The task here is to find the thickness of a film with (11-20) faces that brings the surface energy of Bi (R-3m) to 0.51 J/m², with a tolerance of 0.01 J/m². The answer comes from calculations with PBEsol using PySCF. Calculations are available only at the following settings: 4.5, 9.1, 13.6 and 18.1 Å.

A first run at 4.5 Å yields 0.35 J/m². Since the first run already sat at one end of the range of settings and its value was too low, the remaining candidates all lie on one side of it. Of these, 13.6 Å comes next, and it gives 0.52 J/m². With this, the target of 0.51 J/m² is met within the tolerance, and the search is complete.